Searching crystals of space group P6_3/mmc for a wanted band gap

I looked for a band gap of 3.763 eV, within 0.200 eV, among 12 crystals of space group P6_3/mmc. Each candidate was calculated in turn, using HSE06 in VASP. All crystal structures come from an earlier relaxation with PBE.

The mean atomic mass is already known for every candidate. Here it is:

| candidate | mean atomic mass (u) |
|---|---|
| Cs2Pt | 154 |
| VHI | 60 |
| CuInS2 | 61 |
| CsMnI3 | 114 |
| SiO2 | 20 |
| NaCl | 29 |
| NiHI | 62 |
| NaSb | 72 |
| C | 12 |
| TaInS2 | 90 |
| Na3Bi | 69 |
| ScInO3 | 42 |

Earlier results for crystals of space group P6_3/mmc show that those with a higher mean atomic mass mostly have a smaller band gap. I used that to pick the next candidate.

The first candidate was VHI. Its band gap came out at 0.000 eV. That is too low, so I picked a crystal with a lower mean atomic mass: C, at 12 u. It gave 4.450 eV. A linear estimate from the last two results points to a mean atomic mass near 19 u. The closest remaining candidate is SiO2 (20 u). The result was 7.106 eV. That didn't follow the rule. The result for SiO2 moved away from the target, so more than mean atomic mass matters here. I kept going. With the value above the target, a candidate with a higher mean atomic mass is needed, and ScInO3 (42 u) gives 3.701 eV. This one fits, so I stopped here.